# Adjusting the thickness of a hydrogen-capped film with (111) faces to reach a target minimum direct gap in C (diamond)

I looked for the thickness of a hydrogen-capped film with (111) faces at which C (diamond) has a minimum direct gap of 7.2 eV, allowing 0.1 eV either way, using SCC-DFTB+LJ in DFTB+ 25.1. As it stands, we can compute results at 4.1, 8.2, 12.3 and 16.4 Å and at no other settings.

The first run, at 8.2 Å, gave 7.4 eV. The result is too high, but a single run cannot indicate the direction. A second run at 16.4 Å gave 7.0 eV. The target therefore lies between the results at 8.2 Å and 16.4 Å, so the next run was at 12.3 Å, between the two. It gave 7.2 eV. With this result the target is met within the tolerance, after three runs.